**How to set the share of Ru replaced by Ir so that Ru (hcp) reaches a chosen density of states near the Fermi level**

To find the share of Ru replaced by Ir that brings the density of states near the Fermi level of Ru (hcp) to 1.15 states/eV per atom (within 0.02 states/eV per atom), I ran a series of r2SCAN+SOC calculations with the unnamed plane-wave code. Before these calculations, the structures had been relaxed with a different method, r2SCAN. You can't pick an arbitrary value here. Runs are possible only at 0, 25, 50, 75 and 100 %.

I started at 50 %, which gives 0.94 states/eV per atom. This falls short of the target. To find out which way to move, the next run is at 0 %, and it comes out at 0.79 states/eV per atom. Since the value got further from the target, the next run goes the opposite way, to 100 %. It gives 1.16 states/eV per atom. That is within the tolerance, so the search stops here.